# Dependence of the mean nearest-neighbour distance of YAlGaN3 (Cm) on strain along [100] under uniaxial stress

A search was made for the strain along [100] under uniaxial stress that brought the mean nearest-neighbour distance of YAlGaN3 (Cm) to 1.988 Å, within 0.001 Å, using calculations with PBE in VASP 6.6.1. The calculations were restricted to -1.5, 0, +1.5 and +3 %, and no other settings were available.

The initial setting was 0 %, for which 1.980 Å was obtained. The current value was too low, and because stretching a crystal usually moves its atoms apart, the search turned to the side this implied. At +1.5 % the result was 1.984 Å. A linear estimate put the target at approximately +3.0 %. The closest setting that could be used was +3 %, where the result was 1.988 Å. The run at +3 % gave 1.988 Å, which met the target of 1.988 Å, so the search concluded after three runs.